Biaxial strain in the (010) plane needed to reach a target density in Al3B5As8 (Cm)

The task is to find the biaxial strain in the (010) plane at which Al3B5As8 (Cm) has a density of 4.317 g/cm³, to within 0.010 g/cm³. The calculations use PET-MAD-S 1.6 in UPET. For this question, results exist at -2, -1, 0, +1 and +2 % only.

A first calculation at 0 % yields 4.390 g/cm³. Because stretching a crystal usually lowers its density, a result that is too high tells us which side to search on. The next run uses +2 % and gives 4.258 g/cm³. From the last two runs, a linear estimate places the target at roughly +1.1 %. The next run is at +1 %, the closest available setting, and yields 4.322 g/cm³. Since this lies within the tolerance, the search is finished.